The density across crystals of space group P-3m1 that contain bromine and how to hit a target

To find which of 12 crystals of space group P-3m1 that contain bromine has a density of 3.46 g/cm³ within 0.30 g/cm³, we run PBE calculations in the unnamed plane-wave code, one candidate at a time.

The mean atomic mass is already known for each candidate and is listed below.

| candidate | mean atomic mass (u) |
|---|---|
| Au3Br2 | 150.14 |
| Si4Br3 | 50.29 |
| Ti2Br3 | 67.09 |
| Zn2Br3 | 74.09 |
| Li2Br3 | 50.72 |
| Ge2Br3 | 76.99 |
| Sn3Br2 | 103.19 |
| ZrBr5 | 81.79 |
| Ba3Br2 | 114.36 |
| Be3H4Br2 | 21.21 |
| Pt2Br3 | 125.97 |
| Pt3Br2 | 149.01 |

Earlier work on crystals of space group P-3m1 that contain bromine suggests a helpful rule for them: where the mean atomic mass is higher, the density is mostly higher as well. This guides the choice.

First up is Si4Br3, which gives 2.53 g/cm³.

Since the result is below the target, the next candidate should have a higher mean atomic mass. We pick Ti2Br3 (67.09 u), which gives 4.76 g/cm³.

A straight line through the last two results puts the target at a mean atomic mass of about 57.30 u. Of the remaining candidates, Li2Br3 (50.72 u) comes closest, and it gives 3.50 g/cm³.

So this crystal is the one sought, found in three runs.